The question was at which biaxial strain in the (0001) plane the strain normal to the plane of TlBiSe2 (R-3m) reached -2.61 %, within 0.30 %. It was answered with PBEsol calculations in CP2K 2026.2. Runs were available for -2.4, -1.2, +1.2 and +2.4 %, and only for these.

Starting at +1.2 %, the calculation returned -1.37 %. It is known that a crystal that is stretched in a plane usually gets thinner across it. With the value too high, +2.4 % was chosen next and gave -2.76 %. The result lay within the tolerance of the target, so no further runs were made.